The question is which biaxial strain in the (111) plane gives Mg2AgAu (Heusler) a density of 8.083 g/cm³, to within 0.040 g/cm³. I answered it with PET-OMAD-S calculations in UPET 0.3.1. Runs are only available at -3, -1.5, 0, +1.5 and +3 %.

At 0 % the result is 8.450 g/cm³. So far the result is too high. Because stretching a crystal usually lowers its density, the setting moves to +3 %, which gives 8.077 g/cm³. That meets the target of 8.083 g/cm³ within the tolerance, so no further runs are needed. Interpolated, the exact value 8.083 g/cm³ falls at about +2.95 %.